Finding the strain along [001] under uniaxial stress at which GeSn3O8 (Cmmm) reaches a target band gap

This section seeks the strain along [001] under uniaxial stress that brings the band gap of GeSn3O8 (Cmmm) to 0.308 eV, within 0.010 eV. The calculations are done with PBE in CP2K. Only the settings -3, -2, -1 and 0 % were available for the runs.

A first run is made at 0 % and gives 0.224 eV.

Because the opening run already used the outermost setting and came out too low, the search could move in one direction only. The next run used -1 %, with the result 0.308 eV. The tolerance is satisfied at this point, which concludes the search.